The question is at which strain along [001] under uniaxial stress the transverse strain of In2AsP (P-4m2) reaches 0.4 %, within 0.1 %. I answer it with LDA calculations in CP2K 2026.2. The set of settings I can compute is fixed to -2, -1, +1 and +2 %, and no other setting can be checked.

My first calculation is at +1 %, with a result of −0.3 %. So far the value is too low. It is known that a crystal that is stretched in one direction usually shrinks across it. I therefore choose −1 % as the next setting and obtain 0.4 %. The result lies within the tolerance. I end the search after two runs.